## Setting pressure so that AsI3 (R-3) has the wanted band gap

We look for the pressure that brings the band gap of AsI3 (R-3) to 1.93 eV, within 0.02 eV, calculating each setting with r2SCAN+D3(BJ) in VASP. The settings available for the runs are 0, 1, 2 and 4 GPa, and no others.

The search opens with a run at 0 GPa, which gives 2.36 eV. The value from the first run, made at the extreme setting, is too high. With only one direction left, we take 1 GPa next. The result is 2.15 eV. From the last two runs, a linear estimate points to 2.0 GPa. Rounding to the nearest available setting, we run at 2 GPa and obtain 2.05 eV. The linear estimate from the last two runs puts the target near 3.2 GPa. We run at 4 GPa, the closest setting available, and get 1.94 eV. The value lies within the tolerance of the target, so no further runs are needed.